Which of 9 crystals of four elements has a minimum direct gap of 3.9 eV, within 0.1 eV? We calculate the minimum direct gap one candidate at a time with PBEsol+D3(BJ) in the unnamed code. The table below lists the mean nearest-neighbour distance for every candidate, taken from earlier calculations.

```
candidate  structure  mean nearest-neighbour distance (Å)
GaB3P2N2        Pmm2                                1.603
ZnAlGaO4         R3m                                1.914
Mg2SiSnO6         R3                                1.872
KLaZr2O6       I-42m                                2.178
AlB3P2N2        Pmm2                                1.599
ScZnGaO4         R3m                                1.951
Ba2ZrTiO6     P4/mmm                                2.159
InGaZnO4         R3m                                1.972
InB3P2N2        Pmm2                                1.634
```

Earlier results for crystals of four elements show that those with a larger mean nearest-neighbour distance mostly have a larger minimum direct gap, which guides our choice among them. Our first calculation, for InGaZnO4, yields 1.2 eV. The value is too low, and KLaZr2O6, having a larger mean nearest-neighbour distance of 2.178 Å, is therefore examined. It gives 3.8 eV. This is the crystal we were after, which completes the search.